## Tuning the biaxial strain in the (001) plane to reach a chosen density in GaAl3N4 (Cm)

The goal is a density of 3.988 g/cm³ for GaAl3N4 (Cm), within 0.005 g/cm³. We look for the biaxial strain in the (001) plane that gives it. The runs use PBEsol in VASP. Nothing between the listed points is computed. The available settings are -1, -0.5, 0, +0.5 and +1 %.

At 0 %, the first run gives 4.013 g/cm³.

Right now we are too high. From physics, stretching a crystal usually lowers its density. So the next run should use +0.5 %. That run gives 3.988 g/cm³.

That is close enough to the target. The search took two runs.